Goal: a volume per atom of 20.85 Å³ for In4Ag5Sn (Cm), within 0.03 Å³, by choosing the biaxial strain in the (010) plane. Method: PBEsol, run in VASP. Only the settings -2, -1, 0, +1 and +2 % are open to us.

The search starts at +1 %, which gives 21.00 Å³. So far the value is too high. We know that stretching a crystal usually gives it more volume. The search therefore moves to 0 %. The result is 20.84 Å³.

The result is close enough to 20.85 Å³. The search is complete after two runs. Exactly 20.85 Å³ would correspond to about +0.06 %, interpolated between the runs.